**Which of the crystals of space group P2_1 meets the band gap target**

Among 10 crystals of space group P2_1, one with a band gap of 0.915 eV, within 0.100 eV, is sought. Each candidate gets its own LDA calculation in GPAW 26.7.0. These calculations use structures previously relaxed with PBEsol. The mean atomic mass is already known for every candidate and is listed below.

| candidate | mean atomic mass (u) |
|---|---|
| Pd2SiGe | 78.4 |
| WMoO6 | 47.0 |
| ZrNbNO3 | 41.0 |
| WMoS6 | 59.0 |
| SiGeO4 | 27.5 |
| YAlGaN3 | 37.9 |
| ScTaO4 | 48.3 |
| WMoSe6 | 94.2 |
| Cs2HgI4 | 139.1 |
| SnSiO4 | 35.1 |

For crystals of space group P2_1, earlier calculations found a smaller band gap mostly where the mean atomic mass is higher. The next candidate is picked on that basis. Starting with SnSiO4: 2.357 eV. Since the value is too high, Pd2SiGe is tried next for its higher mean atomic mass of 78.4 u. It gives 0.000 eV. A linear estimate from the last two results points to a mean atomic mass near 61.6 u. The closest remaining candidate is WMoS6, at 59.0 u, which gives 0.958 eV. Done. WMoS6 gives 0.958 eV, within range of 0.915 eV, after three runs.